Which of 13 crystals that contain nickel has a formation energy of -1.29 eV/atom, within 0.08 eV/atom? Candidates are calculated one by one with r2SCAN+rVV10 in the unnamed plane-wave code.

Candidates with their known mean atomic mass:

```
candidate            mean atomic mass (u)
NiIrGe (P4/nmm)                     107.8
Co2Ni3Si10 (I4/mmm)                  38.3
NbNiO4 (P2/c)                        35.9
Hf3Ni2Si3 (Cmcm)                     92.1
NiSb2 (Pnnm)                        100.7
Fe2NiPt5 (I4/mmm)                   143.2
NiCu2Pb (Heusler)                    98.2
NiSnSb (Pmn2_1)                      99.7
NiPdSi2 (Pmn2_1)                     55.3
In3NiAg (P3m1)                      102.2
BaSrNi6O8 (Immm)                     44.1
Ni2PtSe6 (R-3)                       87.4
TiNi4SiO8 (F-43m)                    31.3
```

The choice rests on earlier results for crystals that contain nickel. There, the formation energy is mostly higher where the mean atomic mass is higher.

Starting with NiPdSi2 gives -0.46 eV/atom. The last result is above the target, so the search moves to a lower mean atomic mass. TiNi4SiO8, with 31.3 u, gives -2.07 eV/atom. Joining the last two results by a straight line points to a mean atomic mass of roughly 42.9 u. BaSrNi6O8 lies nearest with 44.1 u and yields -1.47 eV/atom. No match was found. Given the rule that guided the search and the values found so far, the mean atomic mass of the wanted crystal should fall between 44.1 u and 55.3 u. Every untried candidate lies outside that range. The nearest value came from BaSrNi6O8, at -1.47 eV/atom.